# Screening films with (11-20) faces for a wanted density of states near the Fermi level

Here the search is over 12 films with (11-20) faces for a density of states near the Fermi level of 1.416 states/eV per atom, allowing 0.040 states/eV per atom. The calculations are done one at a time with PBEsol in Quantum ESPRESSO.

From earlier calculations, the mean nearest-neighbour distance of each candidate is already known:

```
candidate,crystal structure,film,mean nearest-neighbour distance (Å)
In2AsP(11-20),R-3m,9.8 Å,2.6865
CoNi(11-20),WC type,4.9 Å,2.3712
ScBC(11-20),P6_3/mmc,4.4 Å,1.8635
Si2GeC(11-20),R3m,5.1 Å,2.0604
Ta2CN(11-20),P3m1,4.8 Å,2.0112
Al3CoCu(11-20),P3m1,8.1 Å,2.3952
Sr2N(11-20),R-3m,5.7 Å,2.3659
Zr4AlPb(11-20),P-6m2,5.0 Å,2.8908
HfTiCN(11-20),R3m,7.8 Å,2.0864
Y2C(11-20),R-3m,7.1 Å,2.2784
NbCu(11-20),NiAs type,8.0 Å,2.3908
SrLa(11-20),WC type,11.6 Å,3.5166
```

In films with (11-20) faces, the mean nearest-neighbour distance and density of states near the Fermi level have tended to move together in earlier results: a larger mean nearest-neighbour distance mostly means a higher density of states near the Fermi level. That guides the search.

I started with SrLa(11-20), whose density of states near the Fermi level comes out as 1.905 states/eV per atom. Since the result is too high, I moved to a crystal with a smaller mean nearest-neighbour distance, namely Zr4AlPb(11-20) (2.8908 Å), which gives 1.387 states/eV per atom. That is within tolerance, so this crystal is the answer to the search.